The aim here is to find the share of Si replaced by B at which Si9Ge (Cm) has a lattice parameter c of 9.463 Å, to within 0.010 Å. The runs were done with PET-MAD-S 1.6 in UPET. Calculations are available only at the following settings: 0, 3.7, 5.56 and 11.11 %.

The search begins at 5.56 %, which gives 9.334 Å.

That is too low, and one run alone does not show which way to move, so a second run was made at 0 %. It gives 9.466 Å.

That meets the target within the tolerance, which ends the search after two runs.

An interpolation between the runs puts the point where the value equals 9.463 Å at about 0.13 %.